# Thickness of a film with (10-10) faces as a control on the minimum direct gap of AlInCu2O4 (P-3m1)

The task: find the thickness of a film with (10-10) faces at which AlInCu2O4 (P-3m1) has a minimum direct gap of 1.5 eV, within 0.1 eV. We calculate with r2SCAN+rVV10 in the unnamed plane-wave code. PBEsol supplies the relaxed structures on which these calculations rest. We treat the settings as a discrete list: 5.3, 8, 10.6 and 13.3 Å. A run at any value outside this list is not possible.

The first run, at 13.3 Å, gives 1.0 eV. Our first choice is the setting at one end of the range, and the result is too low. Only one side is left to search. We continue with 10.6 Å, which gives 1.1 eV. We are moving toward the target, but too slowly. A run further on, at 8 Å, gives 1.2 eV. The direction is right and the step too short, so we continue to 5.3 Å and obtain 1.5 eV. This is within the tolerance, so the search stops here.